## The pressure at which Ge4Se3S (Pmm2) reaches a target change in volume per atom

Target: a change in volume per atom of -4.041 % for Ge4Se3S (Pmm2), within 0.400 %, reached by adjusting the pressure. Method: rev-vdW-DF2, in VASP 6.6.1. We can perform runs at 1.5, 3, 4.5 and 6 GPa, but at no other settings.

Run 1 is made at 3 GPa. It gives -6.974 %. This is too low. One run does not show which way to move, so a second run is made at 1.5 GPa. It gives -3.936 %. That is within the tolerance, and no further run is needed. For reference, interpolating between the runs gives about 1.55 GPa as the setting for exactly -4.041 %.